Task: among 8 crystals that contain arsenic, find one with a density of 7.3 g/cm³ ± 0.2 g/cm³. Each candidate is calculated separately with PBE in VASP.

The candidates and their known mean atomic mass:

| candidate | mean atomic mass (u) |
|---|---|
| Al4SbAs2P (Pm) | 51 |
| Nb3As3IBr2 (Cm) | 88 |
| Al5AsP4 (I-4) | 33 |
| Li4Zn3CdAs4 (P-43m) | 53 |
| FeSbAs (Pmn2_1) | 84 |
| Fe3AsO7 (R3m) | 32 |
| Na2CoNiAs2 (P-4m2) | 52 |
| Cu4As2S (P4/mmm) | 62 |

Among crystals that contain arsenic, a higher mean atomic mass has mostly gone with a higher density in earlier results, and the search uses this.

1. Starting with Fe3AsO7, the density comes out at 4.2 g/cm³.
2. The result is below the target. We move to a higher mean atomic mass and take Cu4As2S (62 u), which gives 6.0 g/cm³.
3. From the last two results, a linear estimate puts the target near a mean atomic mass of 84 u. The next candidate is therefore FeSbAs, with 84 u. It gives 7.9 g/cm³.

The search for the target of 7.3 g/cm³ ends without a result. Based on the results and the guiding rule, the mean atomic mass should be between 62 u and 84 u. None of the untried candidates has a value there. The best result was 7.9 g/cm³, for FeSbAs.